Using PBE in the unnamed code, we calculate the minimum direct gap of 11 films that contain selenium one by one until a value of 1.78 eV, within 0.04 eV, is found.

Values of mean nearest-neighbour distance for all candidates, known from earlier calculations, are collected in the table below.

| candidate | crystal structure | film | mean nearest-neighbour distance (Å) |
|---|---|---|---|
| MgCdSe2(11-20) | R3m | 10.8 Å | 2.5812 |
| CdHg2Te2Se(11-20) | P3m1 | 9.2 Å | 2.7336 |
| MgSe(110) | rock salt | 9.7 Å | 2.6572 |
| ZnSe(11-20) | wurtzite | 8.1 Å | 2.4213 |
| Pb3Se2S(001) | Immm | 13.0 Å | 2.8676 |
| CdHgSeS(11-20) | P3m1 | 4.3 Å | 2.5143 |
| Cd2TeSe(11-20) | P3m1 | 9.1 Å | 2.6806 |
| SnSe2(110) | I-42d | 13.4 Å | 2.5239 |
| K6Au6Ge3Se8S4(010) | – | 10 Å, S at the surface | 2.5685 |
| AlCuSe2(110) | I-42d | 8.0 Å | 2.3743 |
| SnSeS(110) | Imma | 5.4 Å | 2.5447 |

Earlier results for films that contain selenium link a larger mean nearest-neighbour distance to a smaller minimum direct gap in most cases, and the candidates are chosen accordingly.

The calculation begins with MgSe(110) and yields 0.76 eV. The value is too low. We therefore turn to ZnSe(11-20), whose mean nearest-neighbour distance is smaller at 2.4213 Å, and obtain 2.08 eV. A straight line through the two most recent results meets the target at a mean nearest-neighbour distance near 2.4749 Å. The nearest remaining candidate, CdHgSeS(11-20) with 2.5143 Å, gives 1.80 eV. It is the crystal that was looked for, and the search ends here.